Among 11 crystals of four elements, I looked for one with a band gap of 1.755 eV, within 0.100 eV, calculating one at a time with PBE in CP2K 2026.2. Here is the formation energy for each candidate, taken from earlier calculations:

```
candidate    structure  formation energy (eV/atom)
TiZn2GeO6           R3                     -1.8805
Ba2HfPbO6        Fm-3m                     -2.5535
K3Ta2NbO9       P4/mmm                     -2.6477
Al4NiPt2Ru        Pmmm                     -0.8313
CoPtSiGe          Pmm2                     -0.2454
RbScCdN2         P-4m2                     -0.3514
AlGa2P2N          Imm2                     -0.4438
Al3Ga4InO12      P-3m1                     -2.0511
Sc3BiTe4Se2         Pm                     -1.0581
SrCaHf2O6       P4/mmm                     -3.3556
SiGe4SnN8         C2/m                      0.0692
```

For crystals of four elements, previous results suggest that the formation energy and the band gap mostly move in opposite directions. Candidates with a higher formation energy should therefore have a smaller band gap, and I chose on that basis.

Al4NiPt2Ru came first and gave 0.000 eV.

With the result too low, Ba2HfPbO6 came next because of its lower formation energy (-2.5535 eV/atom). It gave 1.747 eV.

That puts it within the tolerance, so I stopped the search with this crystal.